Here I determine, with PBE calculations in VASP, the biaxial strain in its plane at which VSe2 (single layer) has a band gap of 0.258 eV within 0.007 eV. I could only run the calculations at -1, 0, +1 and +2 %.

The run at 0 % comes first and gives 0.238 eV. As the value is too low and one run leaves the direction open, my second run is at +2 %, with 0.278 eV. A linear estimate from the last two runs puts the target near +1.0 %, so I run at +1 %, the closest available setting. It gives 0.273 eV. I could not find a setting within the tolerance. 0 % and +1 % are adjacent settings whose results bracket 0.258 eV, yet both miss it. +1 % comes closest, at 0.273 eV. Interpolating linearly between them puts the target at about +0.6 %.